To find which of 15 crystals that contain germanium reaches a mean nearest-neighbour distance of 1.89 Å within 0.03 Å, the candidates are calculated one after another with MACE at the MACE-MPA-0 level.

The table below gives the mean atomic mass of each candidate, which is known beforehand.

| candidate | structure | mean atomic mass (u) |
|---|---|---|
| CaMgHfGe2 | Cmmm | 78 |
| MgZnGeO4 | C2/m | 32 |
| Ge2Sn4Se3S3 | P2/m | 79 |
| MnPtGe | P4_2/mmc | 108 |
| Pd4SiGe3 | Pm | 84 |
| GeSnO4 | Immm | 43 |
| TiNbGe4 | F222 | 72 |
| Zn4SiGe3O12 | R3 | 35 |
| La2HgGeO6 | P4/mmm | 65 |
| CoAuSiGe | Pmn2_1 | 89 |
| TaWGe2 | P4/mmm | 128 |
| HfTaCo4Ge4 | Cmmm | 89 |
| TiSiGe2 | P-4m2 | 55 |
| Si5Ge3C2 | Cm | 38 |
| Si5Ge4Sn3 | P31m | 66 |

The choice of candidates was guided by earlier results for crystals that contain germanium, in which a higher mean atomic mass is mostly accompanied by a larger mean nearest-neighbour distance.

The first calculation, for TiNbGe4, returns 2.66 Å.

As the result exceeds the target, the search turns to a crystal with a lower mean atomic mass, namely MgZnGeO4 (32 u), and obtains 1.88 Å.

The crystal thus satisfies the requirement, and the search concluded after two runs.